Our goal: tune the share of O replaced by P until the lattice parameter c of BeO (wurtzite) comes to 4.46 Å, to within 0.01 Å. Each run is a PBEsol calculation done in the unnamed plane-wave code. The settings we can run are 0, 2.78, 4.17 and 6.25 %, and those are the only ones available to us.

A first run at 0 % gives 4.37 Å. Starting at the edge of the available settings gave a value below what we want. Nothing lies past that edge, so the search can only continue inward, with 2.78 %. That run gives 4.43 Å.

The linear estimate from the last two runs is about 4.2 %. We take 4.17 %, the nearest setting we have, which gives 4.45 Å. That is within the tolerance of the target, so the search ends here.